Goal: find the biaxial strain in the (001) plane at which TaAlO4 (Cmc2_1) has an in-plane stress of −2.1 GPa within 0.4 GPa, using PET-OMat-S calculations in UPET 0.3.1. Sampling is restricted to -1.5, -0.75, +0.75 and +1.5 %, with nothing in between.

At −1.5 %, the first run gives −4.4 GPa. So far the result is too low. Because more stretching needs more tensile stress, the search turns to +0.75 %. The run there gives 2.2 GPa. By a linear estimate, the target lies at about −0.72 %. Running at the nearest setting, −0.75 %, yields −2.1 GPa. The target of −2.1 GPa is met within the tolerance, and the search is complete after three runs.